## Ge3Sn2C3 (P3m1): lattice parameter c against pressure

Which pressure gives Ge3Sn2C3 (P3m1) a lattice parameter c of 16.37 Å, within 0.03 Å? This is found by calculation, with rev-vdW-DF2 in VASP. The available settings are 0, 2, 4 and 6 GPa, and no others.

The search begins at 2 GPa, which gives 16.54 Å. The value so far is too high. Since pressure usually shortens the lattice parameters, the next setting is 6 GPa, on the side this points to. It gives 16.20 Å. A straight line through the last two runs reaches the target at about 4.0 GPa. The nearest available setting, 4 GPa, gives 16.35 Å. That meets the target of 16.37 Å within the tolerance, so no further runs are needed.